### Band gap of V2Zn2O7 (C2/m) as a function of strain along [100] under uniaxial stress

Problem: find the strain along [100] under uniaxial stress for which the band gap of V2Zn2O7 (C2/m) equals 2.250 eV within a tolerance of 0.006 eV. Calculations use rSCAN in VASP 6.6.1. All structures had been relaxed with r2SCAN before these calculations were made. Consider only -3.6, -2.4, -1.2 and 0 %, since runs at any other setting are not possible here.

We begin at 0 % and obtain 2.297 eV. The first value is too high, and it was obtained at an end of the range. Only one direction is left. Setting −1.2 % gives 2.248 eV.

This meets the target of 2.250 eV within the tolerance. The search ends after two runs. The exact value 2.250 eV corresponds, by interpolation between runs, to about −1.15 %.